We search for the biaxial strain in the (0001) plane at which the density of GeBi2Te4 (R3m) equals 7.234 g/cm³ within 0.020 g/cm³, using r2SCAN+rVV10 in the unnamed plane-wave code. Runs can only be done at -3, -1.5, 0, +1.5 and +3 %. Nothing in between is available.

Starting at −1.5 %, the calculation returns 7.373 g/cm³. The value so far is too high. Since stretching a crystal usually lowers its density, the next run moves to +1.5 %, which gives 7.189 g/cm³. The target lies between the results at −1.5 % and +1.5 %, so the next run is at 0 %, between them. It gives 7.280 g/cm³. Between the neighbouring settings 0 % and +1.5 % the result passes 7.234 g/cm³, yet neither lands within the tolerance. +1.5 % is nearer, at 7.189 g/cm³. By straight-line interpolation, the target would be reached at about +0.8 %.